Finding the strain along [11-20] under uniaxial stress that gives ZrNbN2 (P-6m2) a chosen density

We ask at which strain along [11-20] under uniaxial stress the density of ZrNbN2 (P-6m2) reaches 7.661 g/cm³, within 0.010 g/cm³, and answer with PBE calculations in the unnamed code. We treat the settings as a discrete list: 0, +1.5, +3 and +4.5 %. A run at any value outside this list is not possible.

Our first setting is 0 %. It gives 7.746 g/cm³. The value so far is too high. Since stretching a crystal usually lowers its density, we move to +3 %, which gives 7.625 g/cm³.

We fit a straight line to the last two runs and read off about +2.1 %. The run at +1.5 %, nearest to that, gives 7.685 g/cm³. Settings +1.5 % and +3 % are neighbours, and their results bracket 7.661 g/cm³. Neither result is close enough. We report +1.5 % as the closest, at 7.685 g/cm³, and a linear interpolation puts the target near +2.1 %.